Using CP2K with PBE, we search for the biaxial strain in its plane giving WSeS (single layer) a maximum zone-centre phonon frequency without LO shift of 400 cm⁻¹, within 1 cm⁻¹. Any run has to use one of -2.4, -1.2, 0, +1.2 and +2.4 %.

At 0 %, the first result is 411 cm⁻¹.

That is too high, and one run does not show which way to go, so a second run follows at +2.4 %. It gives 400 cm⁻¹.

The target of 400 cm⁻¹ is thus met within the tolerance after two runs.